**Selecting a crystal by minimum direct gap among crystals that contain zinc**

Among 15 crystals that contain zinc, a crystal with a minimum direct gap of 4.91 eV, within 0.10 eV, is sought. Each minimum direct gap comes from a G0W0@PBEsol calculation in VASP 6.6.1, done one candidate after another. Relaxation of the structures had been done with PBEsol in advance. The mean atomic mass of each candidate is already known and is listed below.

```
candidate     structure  mean atomic mass (u)
Ca2ZnAs2         I4/mmm                    59
Zn3CdS4           P-43m                    55
CaZnO2         I4_1/amd                    34
MgZn2Se3           P3m1                    65
MgZnO2             Pmmn                    30
MgZn2CdO4          P3m1                    41
Zn3CdF8            C2/m                    38
Zn3CdSe3S           R3m                    72
MgZn2O3           I-4m2                    34
ZnPbS2            P-4m2                    84
LiZnP      half-Heusler                    34
Zn4SeS3            P3m1                    55
CaZnCdSe3          P3m1                    76
MgZnO2           Pmc2_1                    30
Zn4TeSeS2          P3m1                    67
```

Among crystals that contain zinc, a higher mean atomic mass has mostly gone with a smaller minimum direct gap in earlier results. The search uses this as a guide.

The first candidate is CaZnO2, with a minimum direct gap of 4.61 eV.

Too low. Next comes MgZnO2 (Pmmn), whose mean atomic mass is lower at 30 u, and it gives 4.90 eV.

Here the result falls within the tolerance, identifying this crystal as the one looked for.